### Young's modulus across crystals that contain phosphorus: looking for a match to the target

Using PBE+D3(BJ) in CP2K, the Young's modulus was calculated for one candidate at a time, to find which of 10 crystals that contain phosphorus reaches 111 GPa, within 3 GPa. The formation energy of each candidate is known from earlier calculations and listed below.

<table>
<tr><th>candidate</th><th>formation energy (eV/atom)</th></tr>
<tr><td>InP (zinc blende)</td><td>−0.2302</td></tr>
<tr><td>GaInSbP (Pmm2)</td><td>−0.1222</td></tr>
<tr><td>Al3AsP2 (P3m1)</td><td>−0.5562</td></tr>
<tr><td>Al2PN (P-4m2)</td><td>−0.7819</td></tr>
<tr><td>AlGaInP3 (Imm2)</td><td>−0.3949</td></tr>
<tr><td>Al4AsP3 (Amm2)</td><td>−0.5586</td></tr>
<tr><td>Al2PN (Pmn2_1)</td><td>−0.8105</td></tr>
<tr><td>CdSnSbP (R3m)</td><td>0.0158</td></tr>
<tr><td>In3AsP2 (P3m1)</td><td>−0.2059</td></tr>
<tr><td>In4SbP3 (I-42m)</td><td>−0.1393</td></tr>
</table>

The choice is guided by earlier results for crystals that contain phosphorus. In these, crystals with a higher formation energy mostly have a lower Young's modulus.

The first candidate is InP, whose Young's modulus comes out at 80 GPa. Since the value is too low, the next candidate should have a lower formation energy. That is AlGaInP3, at −0.3949 eV/atom, and it yields 107 GPa. That is too low, so a crystal with a lower formation energy comes next: Al3AsP2, with a formation energy of −0.5562 eV/atom. It gives 117 GPa. No match found. The guiding rule and the data gathered point to a formation energy from −0.5562 eV/atom to −0.3949 eV/atom, and none of the remaining candidates has one in that interval. Closest so far: AlGaInP3, with 107 GPa.